Which of the silver-doped crystals meets a substitution energy target

The search covers 9 silver-doped crystals. Sought: a substitution energy of 3.720 eV within 0.100 eV, calculated with PBE in the unnamed code, one candidate per run.

Distance to the site's neighbours of each candidate, from earlier calculations:

| candidate | crystal structure | defect | mean distance to neighbours (Å) |
|---|---|---|---|
| Si2GeO6 | C2 | Ag-doped, cell of 36 atoms | 1.987 |
| Os | hcp | Ag-doped, cell of 36 atoms | 2.775 |
| Mg2Zn5O7 | R3m | Ag-doped, cell of 42 atoms | 2.235 |
| Al4CuIr | R-3m | Ag-doped, cell of 24 atoms | 2.663 |
| LuNi2B2C | I4/mmm | Ag-doped, cell of 30 atoms | 2.271 |
| Zn2SiSnO6 | R3 | Ag-doped, cell of 40 atoms | 2.186 |
| ZnCd2HgSe4 | Cm | Ag-doped, cell of 32 atoms | 2.653 |
| Mg6AlSn | P-6m2 | Ag-doped, cell of 24 atoms | 3.093 |
| CoSi | CsCl type | Ag-doped, cell of 32 atoms | 2.557 |

Guide for the search: in silver-doped crystals, earlier results pair a larger distance to the site's neighbours mostly with a lower substitution energy.

For Ag-doped Os, calculated first, the result is 2.291 eV. Being below the target, this result points to a crystal with a smaller distance to the site's neighbours. Ag-doped ZnCd2HgSe4, whose distance to the site's neighbours is 2.653 Å, gives 0.801 eV. Contrary to the expected trend, Ag-doped ZnCd2HgSe4 ends up further from the target. The distance to the site's neighbours does not account for everything. A smaller distance to the site's neighbours should raise the result. Candidate Ag-doped Mg2Zn5O7 (2.235 Å) gives 3.765 eV. This crystal meets the target within tolerance, found after three runs. End of search.